## Crystals that contain manganese screened by Young's modulus

The task: among 8 crystals that contain manganese, find one whose Young's modulus is 292 GPa, within 7 GPa. We run r2SCAN+rVV10 in the unnamed plane-wave code for one crystal at a time. Earlier calculations give the mean nearest-neighbour distance of each candidate. Here they are.

```
candidate	structure	mean nearest-neighbour distance (Å)
MnAl	P4/mmm	2.633
La2MnCdO6	R-3	2.027
VMnSn2Se8	P-1	2.559
MnNiO3	R-3	1.889
MnGa2S4	P-3m1	2.281
MnSnSe4	C2/m	2.548
MnI2	C2/m	2.894
Li2MnCoP2	P-4m2	2.335
```

We can lean on earlier results for crystals that contain manganese. In those, crystals with a larger mean nearest-neighbour distance mostly had a lower Young's modulus. The choice follows this trend.

Our first calculation is for La2MnCdO6. It gives 119 GPa. We are below the target. So we look for a smaller mean nearest-neighbour distance. MnNiO3, at 1.889 Å, gives 293 GPa. So the search ends here, after two runs. This is the crystal we wanted.